For In (I4/mmm), the biaxial strain in the (001) plane is sought at which the basal-plane Drude plasma energy comes to 10.72 eV (within 0.01 eV). The runs use PBEsol in the unnamed code. Runs are possible only at the following settings: 0, +0.5, +1 and +1.5 %.

Starting at 0 %, the result is 10.88 eV.

The value from the first run, taken at an end of the range, is too high. This leaves the settings on one side only, and +0.5 % comes next, giving 10.84 eV.

Since the last step fell short, the search goes on to +1 %, which gives 10.72 eV.

This lies within the tolerance of the target, so no further run is needed. Total: three runs.